Setting the lattice parameter a of YScO3 (P6_3/mmc) through the choice of pressure

At which pressure does the lattice parameter a of YScO3 (P6_3/mmc) reach 3.55 Å, within 0.01 Å? PBE calculations in VASP answer this. Runs can be done only at 0, 3, 6 and 9 GPa.

The run at 0 GPa comes first and returns 3.60 Å. The current result is too high. Because pressure usually shortens the lattice parameters, the step goes to 3 GPa. It gives 3.58 Å.

The change helped but was not enough. At 6 GPa, further along, the result is 3.57 Å. The value moved toward the target without reaching it. Going further, to 9 GPa, gives 3.55 Å. That meets the target 3.55 Å within the tolerance. Search complete after four runs.